# Matching a required effective hole mass within a set of crystals of space group R3m

Using GPAW at the MS2 level, I search 8 crystals of space group R3m for an effective hole mass of 1.4 mₑ, with a tolerance of 0.1 mₑ, calculating one candidate at a time. The geometries come from an earlier relaxation with r2SCAN, not from the method used for the properties.

The table gives the band gap of every candidate, as obtained in earlier calculations.

```
candidate  band gap (eV)
RbClO3             5.757
CsClO3             5.861
NaCNO              4.824
KClO3              5.613
CdSnTe2            0.664
AlTlAsP            0.490
CdPbTe2            1.004
HfTiPb2O6          2.793
```

Earlier results for crystals of space group R3m show that those with a larger band gap mostly have a larger effective hole mass. I use this trend to guide the choice of the next candidate.

I start with RbClO3, whose effective hole mass comes out as 3.7 mₑ.

Too high. A crystal with a smaller band gap comes next, namely CdPbTe2 at 1.004 eV, which gives 0.5 mₑ.

The last two results, joined by a straight line, place the target at a band gap of roughly 2.341 eV. I take HfTiPb2O6, whose band gap of 2.793 eV is closest, and obtain 0.6 mₑ.

The value lies below the target, so I select NaCNO, with a larger band gap of 4.824 eV. I find 2.4 mₑ.

For a target of 1.4 mₑ, the results so far narrow the expected band gap to the interval from 2.793 eV to 4.824 eV. None of the untried candidates lies within this interval, and the search therefore ends without a hit. The best result, obtained for HfTiPb2O6, was 0.6 mₑ.